# Screening crystals that contain bismuth for a desired transverse speed of sound

The aim is to find, among 12 crystals that contain bismuth, one with a transverse speed of sound of 2.08 km/s within 0.04 km/s. Candidates are calculated one at a time with PET-OMAD-S in UPET. The mean atomic mass is already known for each candidate and is listed below.

| candidate | mean atomic mass (u) |
|---|---|
| CaZrBi2 (R-3m) | 137.32 |
| Ba2Mg4BiAs3 (Cm) | 80.56 |
| Bi3Sb2Te5 (R-3m) | 150.85 |
| Mg6BiSb3 (Cm) | 72.01 |
| NiBiSe (P2_13) | 115.55 |
| TaNbBi2 (Imm2) | 172.95 |
| TaNbBi2 (Cm) | 172.95 |
| LiIn2BiSeS (Imm2) | 92.77 |
| Al2InBiP2 (Cm) | 73.29 |
| YPdBi (half-Heusler) | 134.77 |
| Pd2SnBi (P-6m2) | 135.13 |
| Sr3BiN (Pm-3m) | 97.17 |

Within crystals that contain bismuth, earlier data show that crystals with a higher mean atomic mass mostly have a lower transverse speed of sound. This is used to direct the search.

The search begins with TaNbBi2 (Cm). Its transverse speed of sound is calculated as 1.83 km/s. This is too low, so a crystal with a lower mean atomic mass is taken next: Bi3Sb2Te5, whose mean atomic mass is 150.85 u. It gives 1.23 km/s. Contrary to expectation, the result for Bi3Sb2Te5 moved away from the target. This shows that the mean atomic mass alone is not decisive. The search proceeds. As the value is below the target, Ba2Mg4BiAs3 is tried next, having a lower mean atomic mass (80.56 u). It yields 2.43 km/s. From a straight line through the last two points, a mean atomic mass of about 101.06 u is expected to meet the target. Sr3BiN comes closest at 97.17 u and gives 2.70 km/s. The result for Sr3BiN moved away from the target, contrary to the rule of thumb. The mean atomic mass therefore does not decide the matter alone. The search continues. As the value is above the target, CaZrBi2 is tried next, having a higher mean atomic mass (137.32 u). It yields 1.79 km/s. A linear estimate places the target at a mean atomic mass of about 124.52 u. Among the remaining candidates, NiBiSe is nearest with 115.55 u, and its result is 2.08 km/s. This crystal is the one sought, and the search ends here.